The question here is at which biaxial strain in the (0001) plane the effective hole mass of WMoSe3S (P3m1) reaches 1.3 mₑ, within 0.1 mₑ. We answer it with vdW-DF-C09 calculations in SIESTA 5.4.2. Before these calculations, all structures were relaxed with PBE+D3(BJ). The available settings are limited to -3, -1.5, 0 and +1.5 %.

The first run, at +1.5 %, gives 0.8 mₑ. The first run already used a setting at one end of the range, and its result came out too low. That leaves only the settings on one side, so the next run uses −1.5 %, which gives 1.0 mₑ. We are heading in the right direction, just not far enough yet. At −3 % the result is 1.3 mₑ. The result is close enough to the target, so we are done after three runs.

All the runs from this section are collected in the following table, in the order in which they were done.

\begin{tabular}{lr}
\hline
strain (\%) & hole mass (mₑ) \\
\hline
1.5 & 0.8 \\
-1.5 & 1.0 \\
-3 & 1.3 \\
\hline
\end{tabular}